### Finding the biaxial strain in the plane normal to [001] that gives TiC (rock salt) a chosen shortest interatomic distance

The task here is to find the biaxial strain in the plane normal to [001] that brings the shortest interatomic distance of TiC (rock salt) to 2.141 Å, with a tolerance of 0.003 Å. The answer comes from calculations with r2SCAN using the unnamed code. Calculations are available only at the following settings: -3, -2.5, -2, -1.5, -1, -0.5 and 0 %.

At 0 %, the first calculation gives 2.164 Å. The value so far is too high. Since stretching a crystal usually moves its atoms apart, the next setting should lie on the side this indicates, so we try -1.5 %. It gives 2.131 Å. Taking the last two runs and joining them with a straight line, we expect the target at roughly -1.05 %. The closest available setting, -1 %, gives 2.142 Å. That is close enough to 2.141 Å, and the search stops after three runs.